At which biaxial strain in the (001) plane does the volume per atom of MgGa2O4 (spinel) come to 10.156 Å³, within 0.010 Å³? I settle this with LDA calculations in VASP. I can run the calculations only at the following settings: 0, +1.5, +3 and +4.5 %.

My first calculation is at +1.5 %, with a result of 10.267 Å³.

So far the value is too high. It is known that stretching a crystal usually gives it more volume. I therefore choose 0 % as the next setting and obtain 10.158 Å³.

With this the target is met, and I close the search after two runs.